At which biaxial strain in the (100) plane does the band gap of CsPbIBr2 (P4/mmm) come to 1.242 eV, within 0.005 eV? Calculations with PBEsol, run in GPAW 26.7.0, are used to settle this. Runs are possible only at the following settings: -0.8, 0, +0.8 and +1.6 %.

Starting at 0 %, the workflow obtains 1.180 eV. This is too low, and a single run does not show which way the setting should move, so a second run follows at −0.8 %. It gives 1.145 eV. Drawing a straight line through the two most recent results puts the target near +1.42 %, so the next run uses the closest available setting, +1.6 %, and obtains 1.242 eV. This meets the target within the allowed tolerance, and the search ends with three runs in total.